The question here is which of 15 crystals of space group C2/m has a Debye temperature of 327 K, within 20 K. The Debye temperature is calculated for one candidate at a time with PET-OMat-S in UPET. Each candidate's mean atomic mass is already known and serves as a guide. The values are listed below.

| candidate | mean atomic mass (u) |
|---|---|
| Y2Al4GaInN8 | 36.40 |
| Sc2AlInN4 | 35.97 |
| GeBiSbTe4 | 130.54 |
| Mg2MnB6 | 18.71 |
| GeSn4PbTe6 | 126.69 |
| Zr5HfN6 | 59.89 |
| Ta2NiSnO8 | 55.61 |
| CsLiAu2S2 | 99.65 |
| Zn2Ni3Pt | 83.65 |
| Co3AuSn4 | 106.08 |
| YInN2 | 57.94 |
| Hf2TiMoC4 | 68.61 |
| Na4NiPdAs4 | 55.68 |
| Sc3AlIn2N6 | 39.63 |
| Zr2HfSn3N8 | 59.22 |

The choice is guided by earlier results for crystals of space group C2/m, where the Debye temperature is mostly lower when the mean atomic mass is higher. The first candidate is GeBiSbTe4, whose Debye temperature comes out as 129 K. With the last result too low, Co3AuSn4 is chosen next for its lower mean atomic mass of 106.08 u. Its calculation gives 246 K. Drawing a straight line through the two most recent results places the target near a mean atomic mass of 89.15 u. The nearest remaining crystal is Zn2Ni3Pt, at 83.65 u, which yields 329 K. Since the result lies within the tolerance around the target of 327 K, this crystal is the one sought, and the search is complete.